Out of 13 crystals that contain zinc, which one has a band gap of 1.900 eV, to within 0.080 eV? I calculated the candidates one by one with HSE06@PBE in GPAW. Before these calculations, the structures had been relaxed with a different method, r2SCAN. The table below lists the mean atomic mass of each candidate, which is known in advance.

```
candidate       structure  mean atomic mass (u)
ZnCdRh4O8           F-43m                  51.2
ZnBe5Cd3Hg3S12       P31m                  59.8
Zn3TeSeS             P3m1                  72.5
ZnCd3Te4             Amm2                 114.1
Mg3Zn4CdO8             Pm                  35.9
ZnGa2S4               I-4                  47.6
Zn2SnO4              Imma                  44.8
ZnBeCdHgS4             Cm                  64.5
RbZnCO3F            P-6m2                  32.8
ZnBeCdSe3            P3m1                  70.6
Zn2SnTe2Se             Cm                  97.3
ZnCd3Te2Se2            Cm                 102.0
Mg2Zn5CdO8             Pm                  38.5
```

For crystals that contain zinc, earlier results show that those with a higher mean atomic mass mostly have a smaller band gap. That helps decide which candidate to try next.

The first candidate is ZnBeCdHgS4, with a band gap of 1.769 eV. This is too low. Going to a lower mean atomic mass leads to ZnBe5Cd3Hg3S12, at 59.8 u, which gives 1.779 eV. Too low, so the next choice is ZnCdRh4O8, whose mean atomic mass is lower at 51.2 u. The result is 2.361 eV. To sum up the three runs: the results and the search rule point to a mean atomic mass somewhere between 51.2 u and 59.8 u for the crystal we want. Looking through the candidates not yet tried, none has a mean atomic mass in that interval. The best result so far remains 1.779 eV, for ZnBe5Cd3Hg3S12.